Controlling the mean nearest-neighbour distance of AlSb (zinc blende) through the share of Al replaced by In

Which share of Al replaced by In brings the mean nearest-neighbour distance of AlSb (zinc blende) to 2.647 Å, within 0.007 Å, was established by successive LDA calculations with Quantum ESPRESSO 7.5. Calculations are available only at 0, 25, 50, 75 and 100 %, so the search is confined to these settings.

The search begins at 75 %, where the value is 2.707 Å. To learn how the value responds, a second run at 25 % follows the first, too high, result. It gives 2.665 Å. Drawing a straight line through the last two points suggests a setting of about 4 %. The calculation at 0 %, the nearest possible value, gives 2.643 Å. That result falls within the tolerance, which brought the search to an end.